AlBAsN (R3m): the strain along [0001] under uniaxial stress needed for a wanted mean nearest-neighbour distance

Using PBEsol in Quantum ESPRESSO, I look for the strain along [0001] under uniaxial stress at which AlBAsN (R3m) reaches a mean nearest-neighbour distance of 1.783 Å, within 0.001 Å. Available settings: -3, -2, -1 and 0 %. Calculations at other settings are not possible.

I start at 0 % and obtain 1.790 Å.

My current result is too high, and stretching a crystal usually moves its atoms apart. I therefore chose −2 % and obtained 1.783 Å. That is within the tolerance, so the search ends here.